### Finding the share of Al replaced by Sc that gives AlAgO2 (R-3m) the wanted median optical transition energy

At what share of Al replaced by Sc does the median optical transition energy of AlAgO2 (R-3m) come to 5.71 eV, to within 0.03 eV? I looked for it with r2SCAN, run in VASP. The settings available to me are 0, 33.3, 66.7 and 100 %, and nothing in between.

Starting at 100 %, I got 5.98 eV.

My first run sat at the very end of the available settings. Its value came out too high. So the search can only move in one direction. I ran 66.7 % next. The result is 5.72 eV. This one is within the tolerance. The search is finished.